Reaching a target density in LaMnRuSi2 (I-4m2) by adjusting the strain along [100] under uniaxial stress

Which strain along [100] under uniaxial stress gives LaMnRuSi2 (I-4m2) a density of 6.642 g/cm³, within 0.004 g/cm³? Calculations with SevenNet-l3i5, carried out in SevenNet, settle this. Runs can be carried out at -1.5, 0, +1.5 and +3 %, and at no other setting.

Starting at 0 %, the calculation returns 6.617 g/cm³. Because stretching a crystal usually lowers its density, the search can respond to a value that is too low in a definite way. It continues with -1.5 %. That run gives 6.643 g/cm³. With this value the target is reached within the tolerance. The search is complete. An interpolation between the runs places the exact value of 6.642 g/cm³ near -1.44 %.